Finding the pressure that gives AlAs (zinc blende) a chosen longitudinal speed of sound

Using PBEsol in Quantum ESPRESSO, I searched for the pressure at which AlAs (zinc blende) has a longitudinal speed of sound of 6.22 km/s, with a tolerance of 0.02 km/s. Because the available runs cover just 0, 2, 4 and 8 GPa, the question can only be answered to the resolution of these settings.

A first run was made at 0 GPa, and the result is 5.81 km/s. The first run used the setting at one end of the available range, and the value it gave was too low. This meant that only the settings on one side of it were left to try, so the next run used 2 GPa, which gave 5.94 km/s. The last two runs, joined by a straight line, point to about 6.3 GPa. At 8 GPa, the closest setting to that, the value is 6.23 km/s. As this falls within the tolerance, no further runs were needed.

The runs are set out below in the order they were done.

| pressure (GPa) | longitudinal speed of sound (km/s) |
|---|---|
| 0 | 5.81 |
| 2 | 5.94 |
| 8 | 6.23 |